The search seeks, among 9 crystals of space group R3m, one with a minimum direct gap of 3.4 eV to within 0.1 eV, calculating each candidate in turn with LDA in SIESTA. Structural relaxation preceded the calculations and was done with PBEsol.

The table lists the known mean atomic mass of every candidate.

```json
[
  {"candidate": "MgAl2O4", "mean atomic mass (u)": 20.32},
  {"candidate": "Al3Ga4As7", "mean atomic mass (u)": 63.16},
  {"candidate": "Al3Ga4N7", "mean atomic mass (u)": 32.71},
  {"candidate": "GeSe", "mean atomic mass (u)": 75.80},
  {"candidate": "AlGa2In2P5", "mean atomic mass (u)": 55.09},
  {"candidate": "Zn4CdS5", "mean atomic mass (u)": 53.42},
  {"candidate": "Zn2SeS", "mean atomic mass (u)": 60.45},
  {"candidate": "Al3Ga4P7", "mean atomic mass (u)": 41.19},
  {"candidate": "Y2Ni2BiSb", "mean atomic mass (u)": 104.32}
]
```

For crystals of space group R3m, earlier results indicate that the minimum direct gap mostly falls as the mean atomic mass rises: a higher mean atomic mass usually means a smaller minimum direct gap. This informs the selection.

1. For Zn2SeS, the first candidate, the minimum direct gap comes out as 1.6 eV.
2. To raise the result, MgAl2O4, with a lower mean atomic mass of 20.32 u, is calculated next: 4.5 eV.
3. The last two results, joined by a straight line, point to a mean atomic mass near 35.54 u. Among those left, Al3Ga4N7 at 32.71 u is closest, and it gives 2.5 eV.

The results so far and the search rule place the sought crystal at a mean atomic mass between 20.32 u and 32.71 u, but none of the remaining candidates falls in this range. The closest result, 2.5 eV, was obtained for Al3Ga4N7.